### The mean nearest-neighbour distance of Y2PTe2S (P-3m1) as a function of pressure

This section reports on a search for the pressure at which Y2PTe2S (P-3m1) attains a mean nearest-neighbour distance of 2.7598 Å, with a tolerance of 0.0050 Å. All runs use r2SCAN in VASP 6.6.1. The runs are restricted to 0, 2, 4 and 8 GPa, and no other settings are available.

The initial run was made at 0 GPa and produced 2.8158 Å. The value obtained so far is too high. Since pressure usually brings the atoms closer together, the next run was made at 2 GPa, which gives 2.7868 Å. A straight line through the last two runs reaches the target at about 3.9 GPa. The nearest available setting is 4 GPa, which gave 2.7622 Å. This lies within the tolerance of the target, and the search is concluded after three runs.

The table below gives the complete record of runs, arranged in the order in which they were made.

<table>
<tr><th>pressure (GPa)</th><th>mean nearest-neighbour distance (Å)</th></tr>
<tr><td>0</td><td>2.8158</td></tr>
<tr><td>2</td><td>2.7868</td></tr>
<tr><td>4</td><td>2.7622</td></tr>
</table>